# A search of crystals of two elements for a prescribed minimum direct gap

One of 14 crystals of two elements is to be identified whose minimum direct gap comes to 4.969 eV, within 0.200 eV. The candidates are calculated in turn with PBEsol0 in VASP. Before these calculations, the structures were relaxed with r2SCAN.

For all candidates the mean atomic mass is available in advance. It is listed below.

```
candidate	structure	mean atomic mass (u)
NaCl	rock salt	29.22
MgO	P4_2/mnm	20.15
HfO2	Pca2_1	70.16
ZrO2	fluorite	41.07
ZrO2	P4_2/nmc	41.07
GeC	P3m1	42.32
ZrO2	Pca2_1	41.07
SiO2	C222_1	20.03
SiO2	P3_221	20.03
HfO2	fluorite	70.16
ZnS	NiAs type	48.72
BeO	P4_2/mnm	12.51
BaO	P4_2/mnm	76.66
TiO2	Pbcn	26.62
```

Within crystals of two elements, those with a higher mean atomic mass have in earlier results mostly shown a smaller minimum direct gap. The next candidate is chosen with this in mind.

The search begins with ZrO2 (Pca2_1). Its minimum direct gap is 6.355 eV.

This is too high, so a crystal with a higher mean atomic mass is taken next: ZnS, with a mean atomic mass of 48.72 u. It gives 3.489 eV.

A straight line through the two latest results reaches the target at a mean atomic mass near 44.77 u. With 42.32 u, GeC is the nearest remaining candidate and gives 4.971 eV.

With this result the search among the crystals is complete, after three runs.